**Finding a crystal with a given effective electron mass among crystals of space group I-4 that contain selenium**

Using PBEsol in SIESTA, we calculate the effective electron mass of 10 crystals of space group I-4 that contain selenium one at a time until we find one that reaches 0.091 mₑ within 0.008 mₑ. Before starting, we list the minimum direct gap of each candidate, which is known from earlier calculations.

```
candidate   minimum direct gap (eV)
Ga2CdSe4                       1.36
In4SeC2S                       0.53
GaAuSiSe4                      1.08
Zn5Te4Se                       1.25
CdAg2SiSe4                     0.88
Ga4SeC2S                       1.41
Li2CdSiSe4                     2.58
Al4SeC2S                       1.35
GaAgSiSe4                      1.67
CaAlGaSe4                      2.51
```

Our choice is guided by earlier results for crystals of space group I-4 that contain selenium, in which a larger minimum direct gap mostly went along with a larger effective electron mass.

Our first choice is Ga2CdSe4, for which we obtain 0.127 mₑ.

Since the result is too high, GaAuSiSe4 comes next. Its minimum direct gap of 1.08 eV is smaller. The calculation gives 0.140 mₑ.

Against the rule of thumb, the result for GaAuSiSe4 moved away from the target, so the minimum direct gap alone does not settle the matter. We proceed with the next step. As the last result is too high, we pick CdAg2SiSe4, whose minimum direct gap of 0.88 eV is smaller, and find 0.096 mₑ.

This crystal thus meets the target of 0.091 mₑ within the tolerance, and the search is complete after three runs.